This section looks for the pressure that gives MgZnO2 (C2/m) a lattice parameter a of 9.893 Å, allowing a tolerance of 0.009 Å. The calculations were carried out with r2SCAN+D3(BJ)-ATM in the unnamed plane-wave code. Only a fixed set of settings was available for the calculations, namely 0, 2.5, 5, 7.5 and 10 GPa, so the answer has to be one of these.

At 0 GPa, the first calculation gives 9.916 Å. It is known that pressure usually shortens the lattice parameters. As the result up to this point was too high, this pointed towards 5 GPa, which gave 9.831 Å. A linear estimate based on the last two runs gives about 1.4 GPa. The nearest available setting is 2.5 GPa, and there the result is 9.873 Å. Although 9.893 Å falls between the results for the adjacent settings 0 GPa and 2.5 GPa, neither result is within the tolerance, so no suitable setting was found. The best available is 2.5 GPa, which gives 9.873 Å. A linear estimate between the two places the target at about 1.3 GPa.